A density of 8.75 g/cm³, to within 0.40 g/cm³, is wanted from among 10 crystals of space group Pmma. The density is worked out in SIESTA with LDA, one crystal at a time.

Below are the candidates and their already known mean atomic mass.

```
candidate   mean atomic mass (u)
SnSiO4                        35
WGeO5                         48
WMoTe4                       132
Si3Ge                         39
PtMo                         146
CaPbO2                        70
KNaLi2Te2                     55
TiPt                         121
HfSiO4                        45
Li2BiSbTe4                   107
```

Among crystals of space group Pmma, a higher mean atomic mass has mostly gone with a higher density in earlier results. The search uses this as a guide, within crystals of space group Pmma. The first candidate is SnSiO4, with a density of 2.62 g/cm³. Since the value is too low, Li2BiSbTe4 is chosen for its higher mean atomic mass of 107 u. Its result is 6.31 g/cm³. Too low. The next candidate should have a higher mean atomic mass, so WMoTe4 (132 u) is tried. It gives 8.98 g/cm³. Having found the crystal that meets the target, the search stops after three runs.